Among 13 crystals that contain niobium, which one has a formation energy of −1.402 eV/atom, to within 0.050 eV/atom? Candidates are calculated one after the other with PBE in SIESTA.

Earlier calculations provide the volume per atom for every candidate, as summarised in the following table.

| candidate | structure | volume per atom (Å³) |
|---|---|---|
| Nb2N | P-31m | 13.6 |
| Li3NbS4 | P-43m | 27.8 |
| NbWSi4 | P4/mmm | 14.2 |
| NbP | WC type | 16.1 |
| Nb3W2 | Fmmm | 17.3 |
| Hf2Nb3CN4 | Immm | 11.4 |
| Ta3Nb3Sn2 | R32 | 18.9 |
| NbSi2 | P6_222 | 14.8 |
| NbTl6AsSe8 | P-43m | 33.0 |
| Nb3W | Fm-3m | 17.6 |
| TaNb3P4 | Cmmm | 16.4 |
| HfNb5N6 | P-6m2 | 11.0 |
| NbN | WC type | 11.0 |

For crystals that contain niobium, previous results indicate that the formation energy is mostly higher where the volume per atom is larger. The next candidate is chosen on this basis.

Nb2N is taken as the first candidate. The calculated formation energy is −1.084 eV/atom. The value lies above the target. The search therefore moves to HfNb5N6, whose volume per atom of 11.0 Å³ is smaller, and obtains −1.413 eV/atom. The target of −1.402 eV/atom is met by HfNb5N6, which gives −1.413 eV/atom. In total, two runs were required.